Calculations with HSE06 in VASP are made, candidate by candidate, to find which of 14 crystals that contain germanium reaches a bulk modulus of 202 GPa within 7 GPa. Listed below is the formation energy of every candidate, as known from earlier calculations.

| candidate | structure | formation energy (eV/atom) |
|---|---|---|
| Nb4Co4SiGe3 | P-43m | -0.48 |
| Ca2SiGeO6 | Fm-3m | -2.63 |
| CaGeO3 | cubic perovskite | -2.30 |
| Nb2Co2SiGe | P-4m2 | -0.50 |
| TaIrGe | half-Heusler | -0.81 |
| SiGeSn2O8 | I-4m2 | -1.88 |
| Nb4Co4Si3Ge | P-43m | -0.54 |
| CdGeP2 | I-42d | -0.15 |
| Mg2Ge2SbAs2P | C2 | -0.29 |
| MgGeAsP | I2_12_12_1 | -0.37 |
| Zr2SiGeO8 | I-4m2 | -3.02 |
| Cd2SiGeP4 | I-4 | -0.21 |
| ZrHfSiGeO8 | I-4m2 | -3.05 |
| MgGeSbAs | I2_12_12_1 | -0.22 |

For crystals that contain germanium, earlier results indicate that the bulk modulus is mostly lower where the formation energy is higher. Candidates are chosen accordingly.

The bulk modulus of Mg2Ge2SbAs2P, taken first, comes out as 59 GPa. A lower formation energy is sought because the last value is too low. The candidate CaGeO3 (-2.30 eV/atom) is taken and gives 206 GPa. This crystal is therefore the one sought, and the search ends after two runs.